Setting the lattice parameter c of TiAl (P4/mmm) by adjusting the pressure

At what pressure does TiAl (P4/mmm) reach a lattice parameter c of 3.8791 Å, to within 0.0090 Å? Calculations with vdW-DF-cx in VASP 6.6.1 answer this. Only the settings 0, 5, 10, 15 and 20 GPa are available for runs.

Starting at 5 GPa, the result is 4.0046 Å. The current value is too high. It is known that pressure usually shortens the lattice parameters, so 15 GPa is the sensible next step. The run at 15 GPa gives 3.9187 Å. A linear estimate from the last two runs gives about 19.6 GPa. The nearest setting we can use is 20 GPa, and it yields 3.8827 Å. The result lies within the tolerance, which ends the search after three runs.

Summary of runs, earliest first:

```
pressure (GPa)   c (Å)
5               4.0046
15              3.9187
20              3.8827
```